Finding the biaxial strain in the (100) plane that gives GeS (Pnma) the wanted band gap

I want to find the biaxial strain in the (100) plane at which GeS (Pnma) has a band gap of 0.96 eV, to within 0.02 eV. The runs use LDA in SIESTA. Structural relaxation was done beforehand with rev-vdW-DF2. Runs are possible only at the following settings: -1.5, -1, -0.5 and 0 %.

The run at -0.5 % comes out at 0.86 eV. Too low so far. Since a single run gives no direction, a second one follows at -1 %, with 0.75 eV.

Linearly, the last two runs point to about -0.05 %. The run at 0 %, as close as the settings allow, gives 0.97 eV. The target of 0.96 eV is now met within the tolerance, so the search ends after three runs.